On the biaxial strain in the (001) plane required for a given maximum zone-centre phonon frequency without LO shift of Si2Ge (C2/m)

The aim is to find the biaxial strain in the (001) plane at which the maximum zone-centre phonon frequency without LO shift of Si2Ge (C2/m) equals 487 cm⁻¹, within a tolerance of 3 cm⁻¹. The calculations use PBEsol in GPAW. The set of settings at which calculations were possible is limited to -3, -1.5, 0, +1.5 and +3 %.

The search begins at 0 %, where the value obtained is 500 cm⁻¹.
The value lies above the target. To establish the direction in which to proceed, a second run is made at +3 %, with the result 473 cm⁻¹.
A straight line through the preceding two runs meets the target at approximately +1.4 %. Since +1.5 % is the nearest setting available, the calculation is made there, giving 486 cm⁻¹.
The result is therefore within the tolerance, and the search concludes.